To find the biaxial strain in the (0001) plane that brings the mean nearest-neighbour distance of AlWN2 (P3m1) to 1.890 Å (within 0.001 Å), I ran a series of PBEsol calculations in GPAW. Keep in mind that I can only compute at -1.2, 0, +1.2 and +2.4 %.

At 0 % the first calculation gives 1.897 Å.

The result so far is too high, and stretching a crystal usually moves its atoms apart. That points to -1.2 %, and the run there gave 1.890 Å. That falls inside the tolerance, and the search took two runs in total.